Effective electron mass as a selection criterion within crystals that contain zinc

We searched 9 crystals that contain zinc for one with an effective electron mass of 0.136 mₑ, to within 0.020 mₑ. Candidates were calculated one after the other with PBE in VASP 6.6.1. From earlier calculations, the minimum direct gap of each candidate is known. We list these values here.

| candidate | structure | minimum direct gap (eV) |
|---|---|---|
| LiZnP2HO7 | P-1 | 4.59 |
| Zn5GeO6 | P3m1 | 0.82 |
| Zn8Te3Se2S3 | Pm | 0.84 |
| Y2ZnSe4 | I-42m | 1.68 |
| MgZn3Te4 | Cm | 1.17 |
| ZnTl2SiS4 | C2/m | 1.23 |
| Mg5ZnO6 | P31m | 2.93 |
| Ba4MgZnAs4 | I222 | 0.71 |
| MgZn3Cd2O6 | Cm | 0.58 |

In earlier results for crystals that contain zinc, the minimum direct gap and the effective electron mass mostly rise together, so that a larger minimum direct gap goes with a larger effective electron mass. We use this to pick candidates.

We started with Y2ZnSe4, which gives 0.734 mₑ. Since the result is too high, we moved to a smaller minimum direct gap and calculated MgZn3Cd2O6 (0.58 eV), obtaining 0.133 mₑ. With this result, the crystal is identified after two runs.